## Adjusting biaxial strain in the (0001) plane to set the elastic constant C12 of NaInO2 (R-3m)

Target: an elastic constant C12 of 55.52 GPa (tolerance 1.00 GPa) for NaInO2 (R-3m), adjusted through the biaxial strain in the (0001) plane. Method: PBEsol, Quantum ESPRESSO. The computed settings are restricted to 0, +1.2, +2.4 and +3.6 %.

A first run was made at 0 %. It gives 76.12 GPa. A value that is too high at the very end of the range leaves only the settings on one side to be tried, and the search accordingly moved to +2.4 %, where the result was 61.82 GPa. Drawing a straight line through the last two points places the target at about +3.5 %. The run at +3.6 %, the nearest available setting, gives 55.78 GPa. This meets the target within the tolerance, so the search terminates.

The runs are collected below in the order in which they were made.

```
strain (%)	C12 (GPa)
0	76.12
2.4	61.82
3.6	55.78
```